### Setting the transverse strain of Ga3InP4 (R3m) by adjusting the strain along [1-100] under uniaxial stress

The transverse strain of Ga3InP4 (R3m) depends on the strain along [1-100] under uniaxial stress, and the task is to find the setting at which it equals -0.30 % within 0.06 %. All calculations use LDA in CP2K. It should be kept in mind that the runs are restricted to the settings -2.4, -1.2, +1.2 and +2.4 %.

The initial run is made at +2.4 % and gives -0.56 %. So far the value is too low. Since a crystal that is stretched in one direction usually shrinks across it, the next setting should lie on the side that corrects this, and -1.2 % was chosen. It gave 0.29 %. A linear estimate from the last two points puts the target at roughly +1.3 %. The next run is therefore made at +1.2 %, the nearest available setting, and gives -0.28 %. The value now agrees with the target of -0.30 % within the tolerance, and the search is complete after three runs.

All runs described in this section appear in the following table, listed in the sequence in which they were made.

```
strain (%)  transverse strain (%)
2.4                         -0.56
-1.2                         0.29
1.2                         -0.28
```